## The thickness of a film with (11-20) faces at which AlGa2As3 (P3m1) reaches a target ionisation energy

At which thickness of a film with (11-20) faces does the ionisation energy of AlGa2As3 (P3m1) come to 5.492 eV, within 0.010 eV? We determine this with HSE06@PBE in GPAW. A relaxation with r2SCAN provides the crystal structures used here. Only the settings 4, 6, 8 and 10 Å are open to calculation.

Our first run uses 10 Å and returns 5.461 eV. A first result below the target at the outermost setting leaves only one direction open. The search therefore turns to 8 Å and finds 5.497 eV. This lies within the tolerance of the target, so the search ends.